## Searching among crystals of space group P3m1 that contain fluorine for a target band gap

We have 8 crystals of space group P3m1 that contain fluorine and want one with a band gap of 5.48 eV, give or take 0.30 eV. The band gap is obtained from PBEsol calculations in ABINIT 10.8.3, for one candidate after another.

From earlier calculations, the candidates have these values of formation energy:

```
candidate  formation energy (eV/atom)
ScCuNF                          -1.45
CsRbZrF6                        -3.47
CuBiNF                          -0.21
CsRbSnF6                        -2.79
InCuNF                          -0.46
CsRbTiF6                        -3.34
CsRbHfF6                        -3.51
AlCuNF                          -1.31
```

For crystals of space group P3m1 that contain fluorine, previous results suggest that the band gap is mostly smaller where the formation energy is higher. The choice is guided by this.

Our first choice is CsRbHfF6. Its band gap is 7.32 eV.

The result lies above the target. We therefore move to CsRbSnF6, with a higher formation energy of -2.79 eV/atom, and obtain 5.46 eV.

Since the result lies within the tolerance, this is the crystal sought and no further candidates need checking.